For Ta7W (Im-3m), we want the biaxial strain in the (001) plane at which its volume per atom equals 18.30 Å³ within 0.03 Å³. Runs with MACE-MPA-0 in MACE settle this. Only the settings 0, +1.5, +3 and +4.5 % were available for the calculations.

Our first run is at +4.5 %, and it comes out at 18.46 Å³. The value so far is too high. Since stretching a crystal usually gives it more volume, the next setting should lie on the side that corrects this, so we try +1.5 %, which gives 18.11 Å³. From the last two runs, a linear estimate gives about +3.1 %. We take the nearest available setting, +3 %, and obtain 18.28 Å³. The result is within the tolerance, so the search is complete after three runs in total.